This search determines the shear strain between [001] and [010] that brings the maximum zone-centre phonon frequency without LO shift of Al4As3P (Amm2) to 400.5 cm⁻¹, within 0.5 cm⁻¹. Calculations use PBEsol and are performed in the unnamed code. Runs are available only at the following settings: 0, +1.8, +3.6 and +5.4 %.

First run: setting +3.6 %, result 406.3 cm⁻¹.

Since the value exceeds the target and a single point gives no slope, a run at 0 % follows. Result: 400.2 cm⁻¹. The result agrees with the target of 400.5 cm⁻¹ within the tolerance. The search is complete after two runs.